Search among crystals of space group P2/m that contain oxygen for a target shear modulus

Which of 13 crystals of space group P2/m that contain oxygen has a shear modulus of 24.7 GPa, within 3.0 GPa, is determined with MACE-MPA-0 in MACE, the shear modulus being calculated for one candidate at a time. Values of the volume per atom, obtained in earlier calculations, are given for each candidate in the following table.

| candidate | volume per atom (Å³) |
|---|---|
| ZrSi2GeO8 | 9.65 |
| BaSrBi4O12 | 17.71 |
| HfZn4SnO8 | 12.11 |
| ScIn3Cu4O8 | 14.09 |
| Mg4SiSnO8 | 10.41 |
| LaYCu2O4 | 17.11 |
| ZrHfNb2O8 | 10.88 |
| LiAl10CuO16 | 9.34 |
| Y4PClO4 | 17.11 |
| HfCd4SiO8 | 12.46 |
| MgCoPt2O4 | 11.14 |
| TiTa3O8 | 11.72 |
| GaCd4AgO6 | 13.12 |

For crystals of space group P2/m that contain oxygen, a larger volume per atom has mostly been found together with a lower shear modulus. The next candidate is chosen on this basis.

1. For Y4PClO4, taken first, the shear modulus is found to be 52.4 GPa.
2. As the value is too high, BaSrBi4O12 is calculated next, its volume per atom being larger at 17.71 Å³. The result is 26.0 GPa.

This crystal matches the target of 24.7 GPa, and the search is stopped.